At which biaxial strain in the (001) plane does Ga2AsP (Pmn2_1) attain a minimum direct gap of 1.90 eV, within 0.01 eV? mBJ calculations in VASP address this. Geometry relaxation had been carried out with r2SCAN before these calculations. Runs are available at -2, -1, 0, +1 and +2 % and at no intermediate values.

The first run, at 0 %, gives 2.13 eV. This is too high, and one run does not indicate the direction, so a second run at +1 % follows. It gives 2.07 eV. Further along, at +2 %, the result is 1.90 eV. This lies within the tolerance of the target, so the search ends after three runs.